### Which biaxial strain in the (001) plane gives Be2Cd3Se4S (I-4m2) the mean nearest-neighbour distance we want?

I want the mean nearest-neighbour distance of Be2Cd3Se4S (I-4m2) to come to 2.4470 Å, within 0.0020 Å, and I search for the biaxial strain in the (001) plane that achieves this with HSE06 calculations in VASP. For this exercise, runs are possible at -3, -1.5, 0, +1.5 and +3 % only.

The first calculation is at 0 %. It gives 2.4372 Å. The value so far is too low. Since stretching a crystal usually moves its atoms apart, I know which side to search on, and I try +1.5 % next. It gives 2.4480 Å.

This is within the tolerance of the target, so I stop here after two runs. By interpolation between runs, the setting for exactly 2.4470 Å is about +1.36 %.